Which of 11 crystals of three elements has a volume per atom of 14.84 Å³, within 0.70 Å³? The volume per atom was calculated for one candidate at a time with PBEsol in VASP 6.6.1.

The known mean atomic masses of the candidates are as follows.

<table>
<tr><th>candidate</th><th>mean atomic mass (u)</th></tr>
<tr><td>In6I3N (Fm-3m)</td><td>108</td></tr>
<tr><td>NbNF (Cmmm)</td><td>42</td></tr>
<tr><td>Al2CuIr (Cmme)</td><td>77</td></tr>
<tr><td>Y5Pd2Bi (I4/mcm)</td><td>108</td></tr>
<tr><td>FeCo2Pd5 (Pm)</td><td>88</td></tr>
<tr><td>PdPt2Te6 (R-3)</td><td>140</td></tr>
<tr><td>CoCu3Ag (I4mm)</td><td>71</td></tr>
<tr><td>Li3TaO4 (I-43m)</td><td>33</td></tr>
<tr><td>Zr3TiSi4 (Pm)</td><td>54</td></tr>
<tr><td>Al3GaSb4 (Cc)</td><td>80</td></tr>
<tr><td>Ge2SeS (Pmm2)</td><td>64</td></tr>
</table>

In earlier results for crystals of three elements, crystals with a higher mean atomic mass have mostly shown a larger volume per atom. This observation is used to choose among the candidates.

Starting with CoCu3Ag, the result is 12.28 Å³. The next candidate is Al3GaSb4, selected for its higher mean atomic mass of 80 u, since the previous value was too low. Its result is 29.16 Å³. The last two results define a straight line. It reaches the target at a mean atomic mass of about 72 u. Among those left, Al2CuIr is closest, at 77 u, and gives 13.26 Å³. With three runs completed, the search is closed without a result. The wanted crystal is expected to have a mean atomic mass somewhere between 77 u and 80 u, according to the results and the rule followed throughout, and no untried candidate meets this condition. The closest value was 13.26 Å³, found for Al2CuIr.